This section looks for a crystal among 13 crystals of space group P3m1 whose effective hole mass is 0.64 mₑ, give or take 0.04 mₑ. Candidates are calculated one by one with PBE in VASP 6.6.1.

For reference, the following table lists the band gap of each candidate, taken from earlier calculations.

| candidate | band gap (eV) |
|---|---|
| MnCd2SeS2 | 0.36 |
| Zn8Te3Se4S | 0.32 |
| ZnSn2S3 | 0.99 |
| Zn5HgS6 | 0.89 |
| Pb3SeS2 | 0.98 |
| Al3BN4 | 4.20 |
| Al3InP4 | 1.50 |
| K3BiSbCl9 | 2.68 |
| Rb3BiSbCl9 | 2.76 |
| Mg3Cd3SeS5 | 1.65 |
| Zn5SnS6 | 0.48 |
| BaZr2TiPb2O9 | 2.59 |
| Mg3ZnHg2S6 | 1.00 |

The choice is guided by earlier results for crystals of space group P3m1: those whose band gap is larger mostly have an effective hole mass that is larger.

1. Starting with BaZr2TiPb2O9, the calculation gives 1.71 mₑ.
2. Too high, so a smaller band gap is called for. The next choice is MnCd2SeS2, at 0.36 eV, and it yields 0.23 mₑ.
3. A straight line through the last two results puts the target at a band gap of about 0.98 eV. Of the remaining candidates, Pb3SeS2 (0.98 eV) comes closest, and it gives 0.62 mₑ.

It therefore matches the target of 0.64 mₑ, and the search is complete.